With PET-OMAD-S in UPET, 11 crystals of the NiAs type are calculated one at a time until an elastic constant C44 within 2 GPa of 27 GPa is found. The mean nearest-neighbour distance of each candidate is known from earlier calculations and is listed below.

```
candidate  mean nearest-neighbour distance (Å)
CdS                                     2.7162
AuSn                                    2.8163
SrO                                     2.5506
RhBi                                    2.7571
PdSb                                    2.7406
CdTe                                    3.0149
NiAs                                    2.4237
CdO                                     2.3660
VN                                      2.0464
CdSe                                    2.8296
NiSb                                    2.5668
```

Earlier results for crystals of the NiAs type show that those with a larger mean nearest-neighbour distance mostly have a lower elastic constant C44. This guides the choice of candidates. CdSe is calculated first, giving an elastic constant C44 of 7 GPa. Too low. Moving to a smaller mean nearest-neighbour distance, the search takes RhBi, whose mean nearest-neighbour distance is 2.7571 Å, and obtains 67 GPa. On a linear estimate the target corresponds to a mean nearest-neighbour distance of about 2.8054 Å. Among those left, AuSn lies closest with 2.8163 Å. Its result is 26 GPa. This crystal is therefore the one sought, and no further candidates are examined.